I want to find the biaxial strain in the (0001) plane at which YAlGaInO6 (R3) has a density of 6.10 g/cm³, within 0.01 g/cm³. For this, I run r2SCAN calculations in the unnamed code. I can run the calculations only at the following settings: -0.5, 0, +0.5 and +1 %.

I begin with a run at 0 % and obtain 6.17 g/cm³. So far the value is too high. It is known that stretching a crystal usually lowers its density. I therefore choose +1 % as the next setting and obtain 6.10 g/cm³. That meets the target of 6.10 g/cm³ within the tolerance, and the search ends after two runs.